Consider TaNbW2O8 (Cmm2). Calculations with PBE in CP2K 2026.2 are used to find the share of O replaced by S at which its mean nearest-neighbour distance equals 2.1691 Å, to within 0.0200 Å. Runs are available only at 0, 25, 62.5, 87.5 and 100 %, and no intermediate settings may be used.

Starting at 100 %, we find 2.3784 Å. With the first setting taken from one end of the range, the value it gives is too high, and so the search can only continue in one direction. Moving on to 87.5 %, we obtain 2.2720 Å. The last step went the right way but not far enough, so we continue further to 62.5 %. This gives 2.1625 Å. The result lies within the tolerance, and the search for 2.1691 Å is complete after three runs. To hit 2.1691 Å exactly, interpolation between the runs suggests a setting of about 64.0 %.